## Tuning the volume per atom of YB2 (P6/mmm) by varying the pressure

The question is at which pressure the volume per atom of YB2 (P6/mmm) reaches 11.524 Å³, within 0.040 Å³. I answered it with PBE calculations in GPAW. Runs are restricted to the following settings: 0, 4, 8 and 12 GPa.

A first calculation at 4 GPa returns 11.774 Å³.

So far the value is too high. The next setting follows from the fact that pressure lowers the volume per atom, which points to 12 GPa. Its result is 11.300 Å³.

From the last two runs, a linear estimate lands at about 8.2 GPa. At 8 GPa, the closest setting available, the result is 11.526 Å³.

With this result inside the tolerance, the search is complete after three runs.